We require a crystal, from 13 films that contain lead, whose surface energy is 0.28 J/m² (tolerance 0.03 J/m²). Each candidate is calculated in turn with SevenNet at the SevenNet-l3i5 level.

The mean nearest-neighbour distance of each candidate is known from earlier calculations and is listed below.

```
candidate	crystal structure	film	mean nearest-neighbour distance (Å)
SnPbTe2(11-20)	R-3m	9.2 Å	3.02
Pb3TeSe2(100)	Immm	12.8 Å	2.95
CaPbO2(100)	Pmma	4.9 Å	2.23
SnPbTeS(11-20)	R3m	4.3 Å	2.75
SnPb2S3(110)	I4/mmm	11.9 Å	2.69
ZnPbPF(100)	P4/nmm	4.0 Å	2.32
Ba2SnPbO6(100)	I4/m	11.8 Å	2.20
MgSnPb4S6(110)	P2/m	10.8 Å	2.71
PbAs2O6(11-20)	P-31m	5.0 Å	1.83
Pb4SeS3(11-20)	R-3m	8.6 Å	2.77
PbS(110)	rock salt	8.3 Å	2.75
SiPbC2(11-20)	P6_3mc	8.5 Å	1.96
RhPb2(101)	I4/mcm	8.9 Å	2.78
```

Past results for films that contain lead suggest that a larger mean nearest-neighbour distance mostly means a lower surface energy, and this is used to guide the search.

We began with SnPb2S3(110), which gives 0.08 J/m².

This is below the target, so a crystal with a smaller mean nearest-neighbour distance was chosen next: ZnPbPF(100), whose mean nearest-neighbour distance is 2.32 Å. It gives 0.27 J/m².

That identifies the crystal sought. The search is complete after two runs.